**Matching a wanted net spin moment per atom within crystals of space group Pm**

The net spin moment per atom of 12 crystals of space group Pm is to be calculated with PBEsol in SIESTA 5.4.2, one candidate at a time, until one meets 1.269 μB within 0.050 μB.

The table below gives the density of states near the Fermi level of each candidate, taken from earlier calculations.

| candidate | DOS within 0.2 eV of the Fermi level (states/eV per atom) |
|---|---|
| Co2Pd3Pt2Si | 0.95 |
| Co6NiRu | 1.34 |
| MnCdSb2S2 | 0.47 |
| MnCo2Pd5 | 0.96 |
| MnFe4Co3 | 0.84 |
| Cr3GaFe3Bi | 0.85 |
| V2NiPt3Si2 | 0.75 |
| VNi2PtSi4 | 0.51 |
| MnNiB2P2 | 0.38 |
| FeCo2Pd5 | 0.90 |
| HfTiCr2N2 | 0.66 |
| CoNi3Ag2Sn2 | 0.83 |

Earlier results for crystals of space group Pm show that those with a higher density of states near the Fermi level mostly have a larger net spin moment per atom, and this guided the choice of candidates.

1. We begin with MnNiB2P2, which gives 0.320 μB.
2. To raise the result, we choose a crystal with a higher density of states near the Fermi level, V2NiPt3Si2 at 0.75 states/eV per atom, which gives 0.074 μB.
3. Against the rule of thumb, the step to V2NiPt3Si2 moved the result away from the target. The density of states near the Fermi level is therefore not all that matters, and we carry on. With the result too low, the search moves to MnCo2Pd5, whose density of states near the Fermi level of 0.96 states/eV per atom is higher, and obtains 1.133 μB.
4. With the result too low, the search moves to Co6NiRu, whose density of states near the Fermi level of 1.34 states/eV per atom is higher, and obtains 1.271 μB.

This is the crystal that was sought, and the search ends here.